**Elastic constant C33 of crystals that contain zinc: search for a target value**

This section searches 10 crystals that contain zinc for an elastic constant C33 of 96 GPa, within 2 GPa. Calculations are done individually with VASP, using PBE.

Values of mean nearest-neighbour distance for each candidate, from earlier calculations, are listed below.

```
candidate     structure  mean nearest-neighbour distance (Å)
Zn4Te3Se           P3m1                               2.6022
Mg2ZnHgTe4          R3m                               2.7767
Zn3Cd2Te3Se2        R3m                               2.6164
ZnCd3SeS3          P3m1                               2.5050
ZnCdTe2           I-42d                               2.7276
ZnCd2Te3          I-4m2                               2.7801
Zn3Te2S           I-4m2                               2.5419
MgZnSe2             R3m                               2.5117
NaYZnN2            I4mm                               2.0214
K6ZnTe4          P6_3mc                               3.1789
```

In earlier results for crystals that contain zinc, mean nearest-neighbour distance and elastic constant C33 mostly change in opposite directions. Candidates are chosen accordingly.

The search starts with K6ZnTe4, which gives 19 GPa.

Too low. Moving to a smaller mean nearest-neighbour distance, the next run is Mg2ZnHgTe4 (mean nearest-neighbour distance 2.7767 Å), with a result of 64 GPa.

A linear estimate from the last two results gives a mean nearest-neighbour distance of roughly 2.4907 Å. The closest remaining candidate is ZnCd3SeS3 (2.5050 Å), with a result of 95 GPa.

With this result the target of 96 GPa is met. This is the crystal sought.